# Search for the share of Ge replaced by Si that gives FeRhGe (P-62m) the wanted mean nearest-neighbour distance

For FeRhGe (P-62m), the share of Ge replaced by Si was sought at which the calculated mean nearest-neighbour distance equals 2.5112 Å within 0.0040 Å. All runs used SevenNet-l3i5 in SevenNet. At 0, 33.3, 66.7 and 100 %, and at no other setting, runs could be performed.

The search begins at 66.7 %, where the result is 2.4613 Å. One value that is too low does not indicate how the setting should change, so 33.3 % is tried next and gives 2.4637 Å. Still short of the target, the search continues further on at 0 %, where the result is 2.5118 Å. The result meets the target of 2.5112 Å within the tolerance, which ends the search.